The task: among 8 crystals that contain zinc, find one with a band gap of 1.87 eV, within 0.08 eV. Each candidate takes a B3LYP calculation in Quantum ESPRESSO 7.5, run one after another. The crystal structures were relaxed beforehand with another method, PBEsol. Here are the candidates with their known mean atomic mass:

```json
[
  {"candidate": "Rb4ZnP2", "structure": "R-3m", "mean atomic mass (u)": 67.0},
  {"candidate": "Na2ZnS2", "structure": "Ibam", "mean atomic mass (u)": 35.1},
  {"candidate": "V2ZnCdO7", "structure": "C2", "mean atomic mass (u)": 35.6},
  {"candidate": "LiZnP", "structure": "half-Heusler", "mean atomic mass (u)": 34.4},
  {"candidate": "Rb2K2ZnP2", "structure": "R3m", "mean atomic mass (u)": 53.8},
  {"candidate": "ZnO", "structure": "zinc blende", "mean atomic mass (u)": 40.7},
  {"candidate": "K4ZnP2", "structure": "R-3m", "mean atomic mass (u)": 40.5},
  {"candidate": "Na4ZnCdS4", "structure": "I222", "mean atomic mass (u)": 39.8}
]
```

For crystals that contain zinc, earlier results suggest that the band gap is mostly smaller when the mean atomic mass is higher. We let this guide the search. The first candidate is Na2ZnS2, with a band gap of 3.96 eV. The result is above the target, so we move to a higher mean atomic mass. The crystal Rb2K2ZnP2, at 53.8 u, gives 1.99 eV. Too high. We pick a crystal with a higher mean atomic mass, Rb4ZnP2 (67.0 u), and get 1.86 eV. That matches 1.87 eV closely enough, and we have found our crystal.